### The share of Se replaced by S at which InSbSe (Pm) reaches a target density

To find the share of Se replaced by S giving InSbSe (Pm) a density of 5.10 g/cm³ (tolerance 0.01 g/cm³), a series of r2SCAN+D3(BJ) calculations was carried out in VASP. Runs can be carried out at 0, 25, 50, 75 and 100 %, and nowhere in between.

A first run at 75 % yields 4.95 g/cm³. This is too low, and a single run does not show which way to move, so a second run is made at 100 %. It gives 4.82 g/cm³. On a linear estimate from the two latest runs, the target lies near 46 %. The nearest setting is 50 %, giving 5.07 g/cm³. This moved towards the target but fell short. A run further on, at 25 %, gives 5.14 g/cm³. The search ends without a match. Settings 25 % and 50 % are neighbours whose results bracket 5.10 g/cm³, yet both fall outside the tolerance. Of the two, 50 % comes closest at 5.07 g/cm³. Linear interpolation puts the target at roughly 39 %.